Among 10 films with (10-10) faces, we seek one whose work function is 4.48 eV, to within 0.08 eV. Each candidate is calculated in turn with r2SCAN+rVV10, using the unnamed code. The table below lists the mean nearest-neighbour distance of the candidates, as obtained in earlier calculations.

```
candidate           crystal structure                     film  mean nearest-neighbour distance (Å)
Ca3Ag3SbAs2(10-10)              P-62m                   12.5 Å                                2.785
AlCu3Sn2(10-10)                     –  11 Å, Al at the surface                                2.516
CoRe3(10-10)                 P6_3/mmc                    4.6 Å                                2.535
AlNi(10-10)                      R-3m                    8.7 Å                                2.376
Cu3Sn2Bi(10-10)                     –  11 Å, Bi at the surface                                2.560
Ba4CdHgSn2(10-10)                R-3m                    8.7 Å                                3.472
Y(10-10)                          hcp                   18.7 Å                                3.507
SiGe2Pb3C6(10-10)                P31m                   15.6 Å                                1.990
MgGa3Ni4(10-10)                  R-3m                    3.6 Å                                2.362
Ni2Cu7(10-10)                   P-31m                   15.0 Å                                2.449
```

Among films with (10-10) faces, a larger mean nearest-neighbour distance has mostly gone together with a smaller work function in earlier results. We use this tendency to choose among the candidates. The search starts at Cu3Sn2Bi(10-10), whose calculated work function is 4.31 eV. Too low a value calls for a smaller mean nearest-neighbour distance. The next candidate is Ni2Cu7(10-10), at 2.449 Å, and it yields 4.44 eV. This meets the requirement, and the search is complete after two runs.